Among 14 crystals of space group P3m1, one with a minimum direct gap of 0.625 eV ± 0.100 eV is to be found. PBE+D3(BJ) calculations in CP2K are made for one candidate at a time. All structures had been relaxed beforehand, with PBE.

The table below gives the known mean atomic mass of every candidate.

| candidate | mean atomic mass (u) |
|---|---|
| ZnCd2S3 | 64 |
| ZnCdTeSe | 96 |
| SiC | 20 |
| MgZn2O3 | 34 |
| Zn8Te3SeS4 | 70 |
| AlGa2N3 | 35 |
| AlGa2As3 | 65 |
| Cd8Te3SeS4 | 93 |
| SiPbC2 | 65 |
| Al2AsP | 40 |
| AlGa2P3 | 43 |
| Sr3SiSe | 74 |
| LaLuO3 | 72 |
| AlGa5As6 | 69 |

Among crystals of space group P3m1, a higher mean atomic mass has mostly been found together with a smaller minimum direct gap in earlier results. The choice of the next candidate was guided by this. A first calculation for Cd8Te3SeS4 yields 0.162 eV. Since the value is too low, a lower mean atomic mass is looked for. Sr3SiSe (74 u) is chosen and gives 0.630 eV. Since the result lies within the tolerance of the target, the search among the crystals is ended here, after two runs.